This entry searches 13 films that contain gallium for one with an ionisation energy of 8.23 eV, allowing 0.10 eV. I calculate candidates in turn with HSE06@PBE, using GPAW. The structures used here come from earlier relaxations with PBEsol.

Earlier calculations already give the band gap for every candidate. These values are collected in the following table.

| candidate | crystal structure | film | band gap (eV) |
|---|---|---|---|
| Ga2SiGeO7(010) | Cm | 12.4 Å | 4.53 |
| GaInAsP(010) | Pm | 10.2 Å | 1.57 |
| GaAlP2(11-20) | P3m1 | 9.6 Å | 2.35 |
| AlGa4As4P(010) | Cm | 4.0 Å | 2.38 |
| Ga3AlN4(11-20) | P3m1 | 6.3 Å | 3.31 |
| SrLaGaO4(100) | I4mm | 9.6 Å | 4.10 |
| Ga2O3(0001) | – | 9 Å, Ga at the surface | 4.63 |
| NbGaO4(100) | I-4m2 | 7.6 Å | 4.91 |
| GaAlN2(110) | P4/mmm | 16.6 Å | 2.00 |
| AlGa4N5(10-10) | – | 14 Å, Al at the surface | 3.02 |
| Al2Ga4SbAsP4(11-20) | – | 8 Å, As at the surface | 1.58 |
| Al2GaAs3(11-20) | P3m1 | 10.0 Å | 1.36 |
| Al2GaP3(11-20) | P3m1 | 3.9 Å | 2.89 |

The choice is guided by earlier results for films that contain gallium. In these, crystals with a larger band gap mostly also have a higher ionisation energy. I start with SrLaGaO4(100), which gives 5.62 eV. The result is below the target. I turn to a crystal with a larger band gap, NbGaO4(100) (4.91 eV), which gives 8.41 eV. A straight line through the last two results puts the target at a band gap of about 4.86 eV. Of those left, Ga2O3(0001) comes nearest (4.63 eV). It gives 8.24 eV. With this, the crystal that meets the target of 8.23 eV is found, and the search ends.